For InAs (zinc blende), the thickness of a film with (110) faces is sought at which the band gap equals 0.546 eV within a tolerance of 0.060 eV. The calculations are done with PBEsol in VASP 6.6.1. A run may be performed at each of the settings 4.3, 8.6, 12.9 and 17.2 Å, but at no other setting.

Starting at 8.6 Å, the calculation gives 0.837 eV.

The value is too high, but the direction in which to move is not yet known. A second run is therefore made at 12.9 Å, giving 0.549 eV.

This is within the tolerance, and the search ends here.